At which biaxial strain in the (001) plane does the volume per atom of B4PN3 (Cm) reach 7.381 Å³, within 0.020 Å³? We answer this with calculations using GFN1-xTB in tblite. For this question, the set of allowed settings is fixed: -1.5, -0.75, 0, +0.75 and +1.5 %.

At -0.75 %, the first run gives 7.344 Å³. At this point the result is too low. It is known that stretching a crystal usually gives it more volume. Applying this, the next setting is 0 %, and the run gives 7.425 Å³. Here the search stops without success. The closest result is 7.344 Å³, from -0.75 %. It is one of two neighbouring settings, -0.75 % and 0 %, whose results lie on either side of the target of 7.381 Å³. Neither is within the tolerance. A straight line between these two results meets the target at about -0.41 %.